Which of 8 sheets that contain bismuth has an electron affinity of 4.840 eV, within 0.009 eV? We calculate electron affinity for one candidate at a time, at the LDA level with CP2K. Geometry relaxation had been carried out with r2SCAN+D3(BJ) before these calculations.

For each candidate, the band gap from earlier calculations is shown below.

```json
[
  {"candidate": "Bi2Te3", "form": "single layer", "band gap (eV)": 0.88},
  {"candidate": "In2Bi2Sb2Te9", "form": "2 layers", "band gap (eV)": 0.26},
  {"candidate": "AgBiP2Se6", "form": "2 layers", "band gap (eV)": 1.21},
  {"candidate": "Bi5SbTe9", "form": "single layer", "band gap (eV)": 0.77},
  {"candidate": "GeBiTe3", "form": "2 layers", "band gap (eV)": 0.63},
  {"candidate": "Bi2Sb2Te5Se", "form": "3 layers", "band gap (eV)": 0.32},
  {"candidate": "BiSb5Te9", "form": "2 layers", "band gap (eV)": 0.46},
  {"candidate": "Bi3SbTe6", "form": "2 layers", "band gap (eV)": 0.57}
]
```

Among sheets that contain bismuth, a larger band gap has mostly gone with a smaller electron affinity in earlier results. The choice of candidates follows this trend. We begin with GeBiTe3, obtaining 4.629 eV. Since the value is too low, In2Bi2Sb2Te9 is tried next, having a smaller band gap of 0.26 eV. It yields 5.020 eV. Linear estimation from the latest pair suggests a band gap near 0.43 eV, so BiSb5Te9 (0.46 eV) is next, yielding 4.646 eV. Following a straight line through the last two results points to a band gap of roughly 0.36 eV. The nearest candidate, Bi2Sb2Te5Se with 0.32 eV, gives 4.846 eV. This crystal is the one sought, and the search ends after four runs.